### The strain along [010] under uniaxial stress at which TaNb2VO10 (Pm) reaches a desired volume per atom

This search asks which strain along [010] under uniaxial stress gives TaNb2VO10 (Pm) a volume per atom of 13.55 Å³, to within 0.01 Å³. Each step is a PET-MAD-S 1.6 calculation in UPET 0.3.1. We can compute the crystal only at -2, -1, 0, +1 and +2 %.

At +2 %, the calculation returns 13.59 Å³. So far the result is too high, and physics points the way: stretching a crystal usually gives it more volume. The search therefore tries 0 % and obtains 13.48 Å³. A linear estimate from the last two results points to about +1.3 %. We run the closest setting, +1 %, and get 13.53 Å³. No setting meets the target. The neighbours +1 % and +2 % bracket 13.55 Å³, but both miss it by more than the tolerance allows. Of the two, +1 % comes closest with 13.53 Å³, and a straight line between them crosses the target near +1.3 %.